# Which of the crystals that contain aluminium has the wanted maximum zone-centre phonon frequency without LO shift

Among 12 crystals that contain aluminium, which has a maximum zone-centre phonon frequency without LO shift of 784.2 cm⁻¹? We accept a deviation of 20.0 cm⁻¹. The maximum zone-centre phonon frequency without LO shift comes from r2SCAN calculations in the unnamed code, one candidate at a time. Earlier calculations give the volume per atom of each candidate:

\begin{tabular}{lrr}
\hline
candidate & structure & volume per atom (Å³) \\
\hline
Ti3Al & P6\_3/mmc & 16.56 \\
Al3Rh2 & P-3m1 & 15.27 \\
AlIn5N6 & Pmm2 & 14.62 \\
AlInSbN & R3m & 21.59 \\
Sc8Al2GaInN12 & P-1 & 10.81 \\
InAlN2 & C2/m & 10.66 \\
YScAl2N4 & P4/mmm & 11.09 \\
HfAl2W3C2 & P3m1 & 13.86 \\
TaAl2Ru3 & P4/mmm & 14.17 \\
Al2Au2SeS3 & C2 & 21.87 \\
Ti2AlC & P6\_3/mmc & 13.85 \\
Al2GaB3N6 & P3m1 & 8.33 \\
\hline
\end{tabular}

Earlier results on crystals that contain aluminium show volume per atom and maximum zone-centre phonon frequency without LO shift moving in opposite directions in most cases. So a larger volume per atom points to a lower maximum zone-centre phonon frequency without LO shift. We start with AlIn5N6, which gives 675.1 cm⁻¹. The result falls short of the target, so a smaller volume per atom is needed. Ti2AlC has 13.85 Å³ and gives 650.3 cm⁻¹. With Ti2AlC, the value moved away from the target. So the volume per atom does not settle the result by itself. We keep searching. Since the value is too low, the next candidate has a smaller volume per atom. That is YScAl2N4, with 11.09 Å³. Its result is 780.8 cm⁻¹. That matches the target of 784.2 cm⁻¹. The search ends here.